Searching selenium-doped crystals for a wanted change in volume per atom

We looked for a crystal among 11 selenium-doped crystals whose change in volume per atom is 1.46 %, with a tolerance of 0.20 %. Each candidate was calculated in turn with SevenNet-0+D3(BJ) in SevenNet 0.13.0. Earlier calculations give us the distance to the site's neighbours of each candidate, listed in the following table.

```
candidate   crystal structure                      defect  mean distance to neighbours (Å)
In3As2P                  Pmm2  Se-doped, cell of 24 atoms                            2.723
SbOF                     Pnma  Se-doped, cell of 24 atoms                            2.535
HfNb3O6                   R-3  Se-doped, cell of 40 atoms                            2.554
HfS2                CdI2 type  Se-doped, cell of 27 atoms                            2.669
GaAlN2                   P3m1  Se-doped, cell of 48 atoms                            2.284
In3SbAs2                I-4m2  Se-doped, cell of 30 atoms                            2.744
HfO2                CdI2 type  Se-doped, cell of 27 atoms                            2.669
CaMg2As2                P-3m1  Se-doped, cell of 30 atoms                            2.856
BaBr2                    Pnma  Se-doped, cell of 24 atoms                            3.339
Ga4SbAs2P                P3m1  Se-doped, cell of 32 atoms                            2.544
Al2B2AsPN2              P-6m2  Se-doped, cell of 32 atoms                            1.936
```

Among selenium-doped crystals, earlier results show that a smaller change in volume per atom is mostly found where the distance to the site's neighbours is larger. This guided our choice.

The first candidate is Se-doped In3SbAs2, and its change in volume per atom comes out as −0.79 %.

The result is too low. Se-doped SbOF, with a distance to the site's neighbours of 2.535 Å, is a candidate with a smaller distance to the site's neighbours, and it gives 5.44 %.

Since this is too high, the next candidate should have a larger distance to the site's neighbours. We chose Se-doped In3As2P (2.723 Å) and got 1.35 %.

That is close enough, so this is the one.